**What biaxial strain in the (0001) plane brings AlInAs2 (R3m) to the wanted density**

Problem: find the biaxial strain in the (0001) plane for which the density of AlInAs2 (R3m) is 4.640 g/cm³, within 0.005 g/cm³. Method: calculations with MACE-MPA-0, carried out in MACE. Calculations can only be carried out at the following settings: -0.5, 0, +0.5 and +1 %.

The first run, at 0 %, gives 4.606 g/cm³.

The value so far is too low. Since stretching a crystal usually lowers its density, the next setting to try is -0.5 %, which gives 4.638 g/cm³.

No more runs are needed, since this result is within the tolerance of the target.